# A search over biaxial strain in the (110) plane for a given electronic permittivity in ZrHf3O8 (P-4m2)

We want to find the biaxial strain in the (110) plane at which ZrHf3O8 (P-4m2) has an electronic permittivity of 5.297, within 0.004. The runs are done with PBEsol, using VASP 6.6.1. We should keep in mind that runs can only be made at the following settings: -3, -2, -1 and 0 %.

The first run, at 0 %, gives 5.249.

The first run used a setting at one end of the available range, and its value came out too low. Only settings on one side remain, so the next run uses -2 %. It gives 5.299. The result is close enough to the target of 5.297, and no further runs are needed.